# Screening crystals of space group P-6m2 that contain nitrogen for a chosen value of the transverse speed of sound

This section seeks, among 15 crystals of space group P-6m2 that contain nitrogen, one whose transverse speed of sound is 3.446 km/s within 0.070 km/s. Each candidate is calculated in turn with SevenNet-0 in SevenNet. Each candidate's mean atomic mass is known in advance, as the following table shows.

```
candidate  mean atomic mass (u)
TiMo2CN2                   46.6
ZnSiN2                     30.4
VMo2N3                     47.5
TaNbCN                     75.0
TiNb2CN2                   45.6
ZrNb3N4                    53.2
ZrVN2                      42.5
VW2N3                      76.8
ZrHf3N4                    85.3
VCr2N3                     32.8
TiNbN2                     42.2
TaWCN                      97.7
Ta3V2N5                    71.5
TiTaCN                     63.7
WMo3N4                     66.0
```

The choice of the next candidate draws on earlier results for crystals of space group P-6m2 that contain nitrogen: there, a higher mean atomic mass mostly accompanies a lower transverse speed of sound. With VCr2N3 as the first candidate, the result is 4.014 km/s. The result is too high, so the next candidate should have a higher mean atomic mass: ZrNb3N4, at 53.2 u, which gives 3.494 km/s. This crystal is therefore the one that was sought.